We seek the biaxial strain in the (001) plane at which Ba2VMnO6 (Pmm2) has an in-plane stress of −9.3 GPa, to within 0.8 GPa, and determine it with PBEsol calculations in the unnamed code. Only a discrete set of settings can be examined here, namely -3, -1.5, +1.5 and +3 %.

The first run, at +3 %, gives 6.3 GPa. The value so far is too high. Since more stretching needs more tensile stress, the next setting lies on the side that corrects this, and it is −1.5 %. It gives −4.4 GPa.

The last two runs, joined by a straight line, point to roughly −3.6 %. At −3 %, the nearest available setting, the result is −9.7 GPa. This lies within the tolerance of the target, so the search ends after three runs.